Target surface energy of TiSiC2 (P3m1) and the corresponding thickness of a film with (11-20) faces

The question is at which thickness of a film with (11-20) faces the surface energy of TiSiC2 (P3m1) comes to 2.081 J/m², within 0.006 J/m². It was answered by calculations with PBEsol using Quantum ESPRESSO 7.5. No settings other than 4.9, 6.5, 8.1 and 9.7 Å can be used in the calculations.

Initially, a value of 2.052 J/m² was obtained at 9.7 Å.

With the first run placed at the end of the range and its value found to be too low, the settings on one side were excluded. The calculation at 8.1 Å followed and gave 2.085 J/m².

The value agrees with the target of 2.081 J/m² within the tolerance, and the search was therefore stopped after two runs.